At which biaxial strain in the (001) plane does the band gap of PbZrO3 (Amm2) reach 2.475 eV, within 0.004 eV? Calculations with LDA in CP2K answer this. Structure relaxation was done earlier, with PBE. Runs can be made at -2.4, -1.2, 0, +1.2 and +2.4 % only.

A first calculation at +2.4 % yields 2.398 eV. A result that is too low at an extreme setting leaves settings on one side only. The search therefore continued with 0 %. This run gave 2.488 eV.

The results at 0 % and +2.4 % lie on either side of the target. So +1.2 % is tried next. It gives 2.477 eV. This is within the tolerance, and the search ended. An interpolation between the runs places exactly 2.475 eV at about +1.23 %.